# Target minimum direct gap of AlGaB2N4 (P3m1): scan over biaxial strain in the (0001) plane

Calculations with PBEsol in VASP 6.6.1 were run for AlGaB2N4 (P3m1) to find the biaxial strain in the (0001) plane giving a minimum direct gap of 2.485 eV, within 0.030 eV. Calculations were possible only at -1.5, -0.75, 0, +0.75 and +1.5 %, so the search was restricted to these settings.

We started at +0.75 %, which gave 3.007 eV. Because the value was too high and one run could not tell the direction, the next run was placed at -0.75 %. It gave 2.682 eV.

Drawing a straight line through the last two results gave about -1.66 % for the target. The run at -1.5 %, the nearest possible setting, gave 2.481 eV. This was close enough to the target, and we stopped the search at that point.